The task is to pick out, among 10 crystals that contain arsenic, one with a band gap of 0.403 eV, within 0.060 eV. Each candidate is calculated in turn with HSE06 in VASP. The geometry of each crystal came from an earlier relaxation with PBEsol, a method other than the one used for the values here.

Each candidate comes with a known mean atomic mass, collected in the table below.

```
candidate      structure  mean atomic mass (u)
TiCoAs      half-Heusler                    61
AlGa2As2P           P3m1                    58
Al5Sb3As2          I-4m2                    65
LiCr4AsO8          I-4m2                    30
Al5In2As7          I-4m2                    64
Al4SbAs2P             Pm                    51
Al6Sb3As2P          Pmm2                    59
PtAsN              P2_13                    95
NbPb2AsO6           Pmm2                    68
KPbAs           P6_3/mmc                   107
```

Past results for crystals that contain arsenic suggest that a higher mean atomic mass mostly comes with a smaller band gap. The search leans on that tendency when picking candidates. The search starts with Al6Sb3As2P, which gives 1.156 eV. Being too high, the result points towards a higher mean atomic mass, so NbPb2AsO6 is tried next. Its mean atomic mass is 68 u, and it yields 0.396 eV. With that, the target of 0.403 eV is met within the tolerance, and the search has found its crystal after two runs.